Our task is to find the biaxial strain in the (010) plane for which the volume per atom of Li2NbMnO4 (Imma) comes to 10.43 Å³, allowing a deviation of 0.02 Å³. The calculations are done with MACE-MPA-0 in MACE 0.3.16. Runs were not possible at arbitrary settings. We could use -0.75, 0, +0.75 and +1.5 % and no others.

The first run, at 0 %, gives 10.53 Å³. The result so far is too high. Since stretching a crystal usually gives it more volume, the next setting should lie on the side that corrects this, so we ran -0.75 %, which gave 10.43 Å³. This result meets the target within the tolerance, so we stopped the search at this point.